## Finding the number of layers at which SbBr3 (R-3) attains a target minimum direct gap

Calculations with GPAW 26.7.0 at the PBE0@PBE level were used to find the number of layers for which the minimum direct gap of SbBr3 (R-3) lies within 0.030 eV of 4.204 eV. I took the structures from an earlier relaxation with r2SCAN+D3(BJ). Only a fixed set of settings could be run, namely 1, 2, 3 and 4 layers.

The first run, at 2 layers, gave 4.345 eV. Too high a value and no indication of direction led to a second run, at 4 layers, which yielded 4.134 eV. The results at 2 layers and 4 layers enclose the target. A run at 3 layers, between them, gave 4.202 eV. With this value inside the tolerance, I ended the search, having made three runs.